**Setting the density of HfTi2WO8 (Imm2) through the choice of strain along [010] under uniaxial stress**

Using SevenNet with SevenNet-l3i5, we change the strain along [010] under uniaxial stress for HfTi2WO8 (Imm2) until its density lies within 0.006 g/cm³ of 7.080 g/cm³. No setting other than -2.4, -1.6, -0.8 and 0 % can be run.

At −1.6 %, the first result is 7.036 g/cm³. The current result is too low. Because stretching a crystal usually lowers its density, the step goes to −2.4 %. It gives 7.076 g/cm³. That meets the target 7.080 g/cm³ within the tolerance. Search complete after two runs.